**Screening crystals that contain tin by minimum direct gap**

Using VASP 6.6.1 with SCAN, candidates from 13 crystals that contain tin are calculated one by one until the minimum direct gap matches 1.6 eV within 0.1 eV.

The table below lists the volume per atom of every candidate, taken from earlier calculations.

```
candidate      structure  volume per atom (Å³)
Ba2TiSnO6          Fm-3m                13.394
SrTi2SnO6         P4/mmm                11.944
ScAuSn      half-Heusler                22.034
HfSi2SnO8           Cmmm                 9.922
Ge3SnTe4              Cm                28.053
Si2GeSn            P-4m2                24.203
Sn4Pb2Se5S            Cm                28.020
CsSnBrCl2         P4/mmm                36.087
Rb2SnCl6           Fm-3m                28.737
SrAlSnH             P3m1                22.372
SnSeS               Imma                25.295
LaTiAlSnO6         F-43m                11.352
SnPbSeS              R3m                27.298
```

To pick the next candidate, we use a trend seen in earlier results for crystals that contain tin: a larger volume per atom mostly comes with a smaller minimum direct gap.

Starting with SrAlSnH, the result is 1.4 eV. Too low. A smaller volume per atom is needed, so ScAuSn (22.034 Å³) is next, giving 1.6 eV. The search among the candidates therefore ends with this crystal, whose result lies within the tolerance.